### Which of the crystals with the cubic Laves structure has the wanted longitudinal speed of sound

The task is to find, among 13 crystals with the cubic Laves structure, a crystal with a longitudinal speed of sound of 3.5 km/s, give or take 0.1 km/s. We compute the candidates one by one with PET-MAD-S 1.6 in UPET.

Here is the volume per atom of each candidate, taken from earlier calculations.

```
candidate  volume per atom (Å³)
NaAu2                    20.300
CdPd2                    17.155
Au2Pb                    21.835
ZrV2                     16.732
NbZn2                    14.798
BaPt2                    21.274
Au2Bi                    21.641
LaPt2                    20.027
ZrAl2                    17.420
MgAg2                    19.403
TaNb2                    18.392
V2W                      13.982
TaV2                     14.913
```

We use a trend from earlier results for crystals with the cubic Laves structure: where the volume per atom is larger, the longitudinal speed of sound is mostly lower. We start with TaV2, which gives 5.1 km/s. Above target. ZrAl2 has a larger volume per atom, 17.420 Å³, and gives 7.3 km/s. For ZrAl2, the value moved away from the target. The volume per atom does not explain everything, so we keep searching. Since the result is too high, the next candidate has a larger volume per atom: Au2Pb, at 21.835 Å³, giving 2.6 km/s. The linear estimate is a volume per atom of about 20.990 Å³. The closest remaining candidate is BaPt2, at 21.274 Å³, which gives 3.5 km/s. That is the crystal we were after. The search ends.